### Search among crystals of space group P4mm for a given elastic constant C44

Among 10 crystals of space group P4mm, one with an elastic constant C44 of 45 GPa, within 4 GPa, is to be found. Candidates are calculated one at a time with PET-OMat-S in UPET. The candidates and their volume per atom, taken from earlier calculations:

| candidate | volume per atom (Å³) |
|---|---|
| Mn2Cu2SbAs | 15.008 |
| Cr3CoNiPd | 12.578 |
| SrY2Si2 | 36.743 |
| TaAlCoPt | 14.115 |
| YScIn2N4 | 13.154 |
| Ni2Ir2SiGe | 13.073 |
| Cu2Ru2SbAs | 16.447 |
| VAlCoCu | 12.379 |
| TiTaRe2 | 15.937 |
| Fe6Co6NiPt | 11.738 |

The choice was guided by earlier results for crystals of space group P4mm: where the volume per atom is larger, the elastic constant C44 is mostly lower.

For Ni2Ir2SiGe, taken first, the elastic constant C44 is 70 GPa. The result is too high, so a crystal with a larger volume per atom is taken next: Cu2Ru2SbAs, with 16.447 Å³. It gives 15 GPa. Linear estimate: a volume per atom of about 14.607 Å³. Nearest remaining candidate: Mn2Cu2SbAs, at 15.008 Å³. Result: 44 GPa. The crystal sought has been found.